The task is to identify, among 12 crystals of space group I-43d, one with a lattice parameter a of 8.42 Å within 0.10 Å. Calculations with PET-MAD-S 1.6 in UPET are carried out for one candidate at a time. For all candidates the mean atomic mass is available in advance. The values are as follows.

```
candidate	mean atomic mass (u)
Si3Bi4O12	59
Y3Au3Sb4	134
La2C3	63
Si3As4	55
Si3P4	30
La3Pt3As4	130
La3Pt3Sb4	149
Si3N4	20
Sn3N4	59
Si3Sb4	82
Zr3N4	47
Sn3As4	94
```

For crystals of space group I-43d, a higher mean atomic mass has mostly been accompanied by a larger lattice parameter a in earlier results. This relation is used to direct the search.

1. The search started from La3Pt3Sb4, for which the calculated lattice parameter a is 10.02 Å.
2. As the value is too high, the search moved to a lower mean atomic mass, taking Sn3As4 (94 u). The outcome was 9.21 Å.
3. From a linear estimate through the last two points, a mean atomic mass of about 40 u is expected to meet the target. Zr3N4, with 47 u, lies closest, and it gave 7.62 Å.
4. A linear estimate from the last two results suggests a mean atomic mass of roughly 71 u. The closest remaining candidate is La2C3, with 63 u, whose calculation yielded 8.80 Å.
5. The last result is too high, so a crystal with a lower mean atomic mass was taken next: Si3As4, with a mean atomic mass of 55 u. It gave 8.42 Å.

This crystal is therefore the one sought, and the search is concluded after five runs.